Find the strain along [0001] under uniaxial stress for which the volume per atom of Al3Sb2As (P3m1) equals 27.63 Å³, within 0.04 Å³. The calculations use PBEsol and run in VASP 6.6.1. A calculation is possible at -3, -1.5, 0, +1.5 and +3 %, but at no other setting.

The first setting is 0 %. The value there is 27.14 Å³. We have a value that is too low. It is known that stretching a crystal usually gives it more volume. This points to +3 % as the next setting. That run gives 27.60 Å³. That is within the tolerance, and no further run is needed.